Task: find, among 12 crystals of space group I-4, a crystal whose band gap is 2.6 eV (tolerance 0.1 eV). Method: SCAN, program: VASP, one candidate per run. The structures used here are those relaxed with PBEsol.

Known in advance for every candidate: the mean atomic mass.

```
candidate	mean atomic mass (u)
Ga2CdTe4	109
Mg2SiSnN4	31
ScZnCdCuS4	52
CaCu2SnSe4	75
SrCaSnPbO6	55
ZrHf2SiO8	50
Al2HgTe4	109
InCuSn2P4	67
Mg2SiSnP4	40
TlGe2SbN4	66
ZnGa2S4	48
LaScAlBiO6	52
```

The choice is guided by earlier results for crystals of space group I-4: in these, a higher mean atomic mass mostly comes with a smaller band gap.

Mg2SiSnP4 is calculated first and gives 1.9 eV.

Too low. Next is a crystal with a lower mean atomic mass, namely Mg2SiSnN4 (31 u), which gives 2.5 eV.

The tolerance is met, and the search ends with this crystal.